### Finding the biaxial strain in the (110) plane that gives Cd2Co3Ni3C2 (P4mm) a target density

We want to find the biaxial strain in the (110) plane at which Cd2Co3Ni3C2 (P4mm) has a density of 8.75 g/cm³, to within 0.01 g/cm³, using PET-OMat-S in UPET 0.3.1. Because runs can only be done at 0, +0.5, +1 and +1.5 %, the question has to be settled at one of these settings.

The search begins at +1.5 %, where the value is 8.66 g/cm³. Our current value is too low. Physics points the way here: stretching a crystal usually lowers its density. Following that, we moved to +1 % and obtained 8.71 g/cm³.

Fitting a straight line through the two most recent results gives about +0.60 %, and the nearest setting, +0.5 %, yields 8.75 g/cm³. That is close enough to the target of 8.75 g/cm³, and no further runs are needed.

Below, each run mentioned in the text appears once, in the same order as it was made.

| strain (%) | density (g/cm³) |
|---|---|
| 1.5 | 8.66 |
| 1 | 8.71 |
| 0.5 | 8.75 |